The target is a transverse strain of 0.24 % for InP (zinc blende), with a tolerance of 0.05 %. The strain along [111] under uniaxial stress is varied, and each setting is calculated with PBEsol in Quantum ESPRESSO. Only the values -2, -1, +1 and +2 % can be sampled in the calculations.

The first run, at +2 %, gives −0.45 %. The last value was too low. It is known that a crystal that is stretched in one direction usually shrinks across it. This points to +1 % as the next setting. The run gave −0.23 %. From a straight line through the last two points, the target lies at about −1.1 %. The run at −1 % gives 0.24 %. This meets the target of 0.24 % within the tolerance. The search ends.